## Crystals that contain phosphorus: matching a target mean nearest-neighbour distance

Among 14 crystals that contain phosphorus, one with a mean nearest-neighbour distance of 2.67 Å is sought. The tolerance is 0.04 Å. Candidates are calculated one after the other with AM05 in SIESTA.

The mean atomic mass of every candidate is already known. It is listed below.

```
candidate     structure  mean atomic mass (u)
Li6AsP            P-6m2                    18
Al6GaAs6P            Cm                    51
NaPF6             Fm-3m                    21
LaRu2P2          I4/mmm                    81
Ga6In2SbAsP6         Cm                    64
Ga4As3P            Pmm2                    67
BaPbPI             Pmm2                   126
AlGa3As3P            Cm                    61
In3As2P            P3m1                    88
Mg6AsP2Br3          R32                    44
In4AsP3           P-4m2                    78
CsPH2O4          P2_1/m                    29
In4Sb2AsP            Pc                   101
Ga2SbP            P-4m2                    73
```

The candidates are crystals that contain phosphorus. For such crystals that contain phosphorus, earlier results link a higher mean atomic mass with a larger mean nearest-neighbour distance in most cases. The choice relies on this link.

1. The opening candidate is Ga4As3P, with a result of 2.42 Å.
2. The result is too low. Next comes In3As2P, with a higher mean atomic mass of 88 u. Its value is 2.61 Å.
3. A linear estimate from the last two results points to a mean atomic mass near 95 u. The closest candidate left is In4Sb2AsP, with 101 u. Its result is 2.66 Å.

That is the crystal looked for. No further candidates are needed.